# Search over biaxial strain in the plane normal to [001] for a set volume per atom of AgInTe2 (chalcopyrite)

Target: a volume per atom of 35.7 Å³ for AgInTe2 (chalcopyrite), within 0.1 Å³. To get there, the biaxial strain in the plane normal to [001] is changed and each run is calculated in the unnamed plane-wave code with PBE. We can set up runs at 0, +0.75, +1.5, +2.25 and +3 % and at no other setting.

Run 1, at 0 %, yields 35.1 Å³. Stretching a crystal usually gives it more volume. With the value too low, that points to +0.75 % as the next setting. Result: 35.2 Å³. The last step went the right way but not far enough. Further on, at +1.5 %, the value is 35.4 Å³. Right direction, too short a step. The next run at +2.25 % gives 35.5 Å³. Drawing a straight line through the two latest results points to roughly +3.75 %. At +3 %, the nearest setting, the value is 35.7 Å³. Target reached, and the search ends after five runs.